This search covers 10 films that contain vanadium. The goal is a density of states near the Fermi level of 1.5 states/eV per atom, within 0.1 states/eV per atom. Each candidate is calculated in turn with r2SCAN in the unnamed code.

The following values of the mean nearest-neighbour distance were calculated earlier. There is one per candidate.

```
candidate         crystal structure                   film  mean nearest-neighbour distance (Å)
ZrTiVN3(11-20)                 P3m1                  7.6 Å                                1.989
VSn2(010)                      Fddd                  4.7 Å                                2.583
V2Ru3Ge2(11-20)                 R3m                  8.3 Å                                2.444
NbVC2(11-20)                  P-6m2                  8.8 Å                                2.044
V3Al2WC2(11-20)                P3m1                  5.8 Å                                2.133
VP(11-20)                 NiAs type                 12.4 Å                                2.336
TaNbVWO8(100)                  Imm2                 10.0 Å                                1.908
V8Au(110)                    I4/mmm                  6.3 Å                                2.542
V4Pd5(001)                   I4/mmm                  3.7 Å                                2.442
Ti3Ta2VC3(11-20)                  –  9 Å, V at the surface                                2.050
```

The choice of candidate relies on earlier results for films that contain vanadium. In those results, the density of states near the Fermi level is mostly higher where the mean nearest-neighbour distance is larger.

The first crystal tried is V4Pd5(001), with a density of states near the Fermi level of 1.1 states/eV per atom. The value falls short of the target. The search moves to a larger mean nearest-neighbour distance. V8Au(110) has 2.542 Å and gives 1.5 states/eV per atom. This crystal meets the target. No further candidates were checked.